Calculations with r2SCAN in VASP were run to find the biaxial strain in the (0001) plane that brings the volume per atom of Bi (R-3m) to 36.556 Å³, within 0.006 Å³. For this search, the permitted settings are -1.5, -1, -0.5 and 0 % and no others.

With the first setting, -0.5 %, the value is 36.633 Å³.

It is known that stretching a crystal usually gives it more volume. As the current value is too high, the next setting is -1 %, and it gives 36.552 Å³.

That is close enough to 36.556 Å³, so the search stops after two runs.